Determination of the strain along [111] under uniaxial stress at which Sn (diamond) attains a given transverse strain

Calculations with r2SCAN in the unnamed code are used to determine the strain along [111] under uniaxial stress at which the transverse strain of Sn (diamond) equals -0.369 %, within 0.040 %. The settings at which a calculation may be performed are restricted to -2, -1, +1 and +2 %.

First, the calculation is carried out at -1 %. The result is 0.228 %. It is known that a crystal that is stretched in one direction usually shrinks across it. With the current value too high, the setting is therefore moved to +1 %, and -0.199 % is obtained. From a linear estimate based on the last two results, the target should be reached near +1.8 %. The run is therefore made at +2 %, the closest setting available, and -0.385 % is obtained. The required value, -0.369 %, is reproduced within the tolerance, and the search is concluded.